Finding the biaxial strain in the (100) plane that gives Fe4CoNi3 (P4mm) a target maximum atomic spin moment

At which biaxial strain in the (100) plane does Fe4CoNi3 (P4mm) attain a maximum atomic spin moment of 2.526 μB, within 0.007 μB? revPBE calculations in SIESTA address this. All structures had previously been relaxed at the PBEsol level. The accessible settings are limited to -1.2, 0, +1.2 and +2.4 %.

Initially, at 0 %, the value is 2.549 μB.

Above target after one run, the search continues at −1.2 %, with a result of 2.512 μB.

Although the target of 2.526 μB falls between the results for −1.2 % and 0 %, neither neighbouring setting is within the tolerance. The nearest result, 2.512 μB, comes from −1.2 %. Interpolating linearly gives an estimate of about −0.7 %.